To find the biaxial strain in the (0001) plane at which Al2O3 (R-3) has a mean nearest-neighbour distance of 1.852 Å, within 0.001 Å, a series of PBEsol calculations was run in GPAW. Only the settings -0.8, 0, +0.8 and +1.6 % were available for the runs.

The first run, at 0 %, gives 1.861 Å. At this point the result is too high. It is known that stretching a crystal usually moves its atoms apart. This points the search toward -0.8 %, where the value is 1.852 Å. Since this falls within the tolerance, the search is finished.